Using SIESTA 5.4.2 at the AM05 level, we searched for the share of Nb replaced by Ta giving NbN (I4_1md) a density of 13.53 g/cm³, within 0.30 g/cm³. Only 0, 25, 50, 75 and 100 % can be used as settings for the runs.

We started at 0 %, which gives 8.31 g/cm³. Starting from an extreme setting gave a value below the target. That leaves only the settings on one side, and 25 % comes next, at 10.03 g/cm³. A straight line through the last two runs reaches the target at about 76 %. The nearest available setting is 75 %, which gives 13.50 g/cm³. That is within the tolerance of the target, so the search stops here.